**Adjusting share of Se replaced by As to reach a target lattice parameter a in Bi2Se3 (R-3m)**

For Bi2Se3 (R-3m), the share of Se replaced by As is varied until the lattice parameter a comes to 4.1085 Å within 0.0020 Å, with each run calculated by PBE+D3(BJ) in Quantum ESPRESSO. We can run the calculations at 0, 4.76, 8.33 and 16.67 %, and at no other settings.

At 4.76 %, the first result is 4.1291 Å.
Next comes 8.33 %, because the value is too high and one run alone does not tell which way to go. This gives 4.1231 Å.
Following a linear estimate from the last two results, the target lies near 17.0 %, so the next run is at 16.67 %. It gives 4.1097 Å.
That is close enough to 4.1085 Å, and the search stops after three runs.

Below, the runs described in this report are given in the order in which they were performed.

| share replaced (%) | a (Å) |
|---|---|
| 4.76 | 4.1291 |
| 8.33 | 4.1231 |
| 16.67 | 4.1097 |